# Searching crystals of space group Fmm2 that contain boron for a chosen formation energy

Among 13 crystals of space group Fmm2 that contain boron, one with a formation energy of −0.2746 eV/atom is sought. The tolerance is 0.0100 eV/atom. Calculations run one by one with MACE and MACE-MPA-0.

Earlier calculations provide the volume per atom for all candidates. The table gives them.

| candidate | volume per atom (Å³) |
|---|---|
| Fe3CoB2 | 8.908 |
| CoNi3B2 | 8.752 |
| CoNi2PtB2 | 9.729 |
| Fe3NiB2 | 8.966 |
| MnCoNi2B2 | 8.831 |
| Fe2CoNiB2 | 8.907 |
| Fe2CoPtB2 | 9.797 |
| MnFe2CoB2 | 8.790 |
| CoPd3B2 | 11.254 |
| FeCoNi2B2 | 8.794 |
| Al2B2SbP3 | 17.502 |
| Mn3CoB2 | 8.646 |
| Al2B2Sb3P | 21.245 |

Earlier results for crystals of space group Fmm2 that contain boron show a trend. Those with a larger volume per atom mostly have a higher formation energy. This guides the choice of candidate. First, Al2B2Sb3P is calculated. It gives 0.1115 eV/atom. The value is too high. The search moves to a smaller volume per atom. For Fe2CoPtB2, with 9.797 Å³, the result is −0.2056 eV/atom. The target is lower. Hence Mn3CoB2 is tried, whose volume per atom is smaller at 8.646 Å³. Its value is −0.4015 eV/atom. The last two results, joined by a straight line, suggest a volume per atom of about 9.392 Å³. Among those left, CoNi2PtB2 (9.729 Å³) is closest, and it gives −0.1995 eV/atom. If the last two results are joined by a straight line, the target corresponds to a volume per atom of roughly 9.326 Å³. Among those not yet calculated, Fe3NiB2 (8.966 Å³) is nearest, and the result is −0.2630 eV/atom. The linear estimate from the last two results is a volume per atom of roughly 8.827 Å³. MnCoNi2B2, with 8.831 Å³, is the closest of those left, and its result is −0.2815 eV/atom. This crystal meets the target of −0.2746 eV/atom. The search ends here.